## The formation energy of crystals that contain gold: a targeted search

Which of 14 crystals that contain gold has a formation energy of −0.216 eV/atom, within 0.030 eV/atom? We answer this by calculating one candidate at a time with r2SCAN-L in VASP 6.6.1.

Previous calculations provide the volume per atom of all candidates, and we summarise them in the table that follows.

```
candidate     structure  volume per atom (Å³)
AlAu2            I4/mmm                  16.7
AuPd3              Cmmm                  16.0
AgAuPd2Sn          P3m1                  19.4
AuRh3              Cmmm                  15.0
Au7Sn             Fm-3m                  18.7
AlAu2BSe4           I-4                  21.9
GaAuPd2Sn          P3m1                  18.9
AuBi          NiAs type                  26.2
AuPd2SnSb          P3m1                  20.3
MnCoAuGe          F-43m                  15.1
AuSi          NiAs type                  18.4
HfGaAu     half-Heusler                  20.2
TiGaAu     half-Heusler                  18.7
ZrGaAu     half-Heusler                  20.7
```

For crystals that contain gold, earlier results indicate that the formation energy is mostly lower when the volume per atom is larger. The next candidate is chosen with this in mind.

We start with HfGaAu and obtain a formation energy of −0.451 eV/atom. That is too low, so a crystal with a smaller volume per atom is next: AlAu2, with a volume per atom of 16.7 Å³. It gives −0.232 eV/atom. Hence this crystal is the one we set out to find, and the search ends.